## A wanted density among crystals of two elements

Which of 12 crystals of two elements has a density of 6.349 g/cm³, within 0.400 g/cm³? Candidates are calculated one by one with PBEsol in VASP 6.6.1.

Each candidate comes with a known mean atomic mass, as follows:

| candidate | structure | mean atomic mass (u) |
|---|---|---|
| Ti3Al | P6_3/mmc | 43 |
| CePt | Cmcm | 168 |
| NaP | P4/mmm | 27 |
| Nb7Pt6 | R-3m | 140 |
| ZrTi2 | P6/mmm | 62 |
| Hf8N5 | P-4m2 | 115 |
| InPb | C2/m | 161 |
| In3Ag | P-3m1 | 113 |
| HfN | wurtzite | 96 |
| ZrN | P6_3/mmc | 53 |
| GeO | rock salt | 44 |
| Bi3Sb5 | R3m | 154 |

The choice rests on earlier results for crystals of two elements. There, the density is mostly higher where the mean atomic mass is higher.

To begin, Hf8N5 was calculated. It gives 13.744 g/cm³.

The last result is above the target, so the search moves to a lower mean atomic mass. NaP, with 27 u, gives 2.624 g/cm³.

The last two points suggest, on a straight line, a mean atomic mass of about 56 u. With 53 u, ZrN is the closest remaining choice, giving 6.307 g/cm³.

That matches 6.349 g/cm³ within the tolerance, so this is the crystal.